Among 11 crystals that contain phosphorus, the search looks for a longitudinal speed of sound of 3.893 km/s, within 0.100 km/s. Each candidate is calculated in turn with GFN1-xTB in tblite.

The mean atomic mass of each candidate is already known:

```
candidate  structure  mean atomic mass (u)
Al3AsP2           Cc                    36
In4SbP3        I-42m                    84
Ga2InP3         Imm2                    58
Al3AsP2        P-3m1                    36
B7As2P3N2       Imm2                    25
AlGa3SbP3        R3m                    56
Ga5InAs5P         Cm                    72
AlGa3SbP3       Pmm2                    56
In8As5P3          P2                    87
InP        NiAs type                    73
Al5AsP4           Cm                    33
```

Earlier results show a pattern for crystals that contain phosphorus. Those with a higher mean atomic mass mostly have a lower longitudinal speed of sound, which guides the next pick.

The search starts with Ga5InAs5P, which gives 4.474 km/s. The result exceeds the target, so the search moves to a higher mean atomic mass: In4SbP3 (84 u) yields 4.194 km/s. Above the target. A higher mean atomic mass is tried with In8As5P3 (87 u), which gives 3.939 km/s. With this result the search is complete: this crystal meets 3.893 km/s.